### Screening crystals that contain germanium for a target Fermi velocity

Sought here is a crystal among 9 crystals that contain germanium with a Fermi velocity of 5.7 ×10⁵ m/s, within 0.1 ×10⁵ m/s. Values come from LDA in SIESTA, one candidate at a time. Prior to these calculations, PBE was used to relax the structures.

Already known for every candidate is its mean atomic mass, given here.

```
candidate          mean atomic mass (u)
Ti2SiGe (C2/m)                       49
FeCo2Ge (Heusler)                    62
CoPdSiGe (P4mm)                      67
GePb (I-4m2)                        140
NiPdGe2 (Pmm2)                       78
Si2GeC (P3m1)                        35
SiGeSn2 (P3m1)                       85
HfTiGe2 (Amm2)                       93
WSiGe (I4mm)                         95
```

The choice is guided by earlier results for crystals that contain germanium: where the mean atomic mass is higher, the Fermi velocity is mostly higher too. Starting with Ti2SiGe gives 3.2 ×10⁵ m/s. Since the result falls short of the target, NiPdGe2 follows, with a higher mean atomic mass of 78 u, and yields 6.2 ×10⁵ m/s. Drawing a straight line through the last two points suggests a mean atomic mass of roughly 73 u, so CoPdSiGe (67 u) is next. It gives 3.5 ×10⁵ m/s. After three runs, the search ends with no crystal found. The rule behind the search, together with the results obtained, places the wanted mean atomic mass between 67 u and 78 u. None of the remaining untried candidates lies there. Closest: NiPdGe2, with 6.2 ×10⁵ m/s.